This search covers 10 crystals that contain thallium. The goal is a density of 10.91 g/cm³, within 0.10 g/cm³. Each candidate is calculated in turn with TPSS in VASP. For every candidate, the mean atomic mass is already available. The list follows.

```
candidate,mean atomic mass (u)
TlGeI3 (cubic perovskite),132
TlBi2 (P6/mmm),207
Tl3AsO3 (R3m),105
TlAs2 (P6/mmm),118
AlTlAsP (P3m1),84
ScTlS2 (P6_3/mmc),78
Tl3AsSe3 (R3m),132
Tl3AsS3 (R3m),112
TlSb2 (P6/mmm),149
TlI (CsCl type),166
```

The choice of candidate relies on earlier results for crystals that contain thallium. In those results, the density is mostly higher where the mean atomic mass is higher.

The first candidate is Tl3AsO3. Its density comes out as 8.20 g/cm³.

The result is below the target. The next candidate should have a higher mean atomic mass. That is TlI, at 166 u, which gives 7.27 g/cm³.

The result for TlI moved away from the target, against the rule of thumb. So the mean atomic mass is not all that counts. The search goes on. Since the value is too low, TlBi2 is calculated next, its mean atomic mass (207 u) being higher. The result is 10.86 g/cm³.

This crystal is the one that was searched for.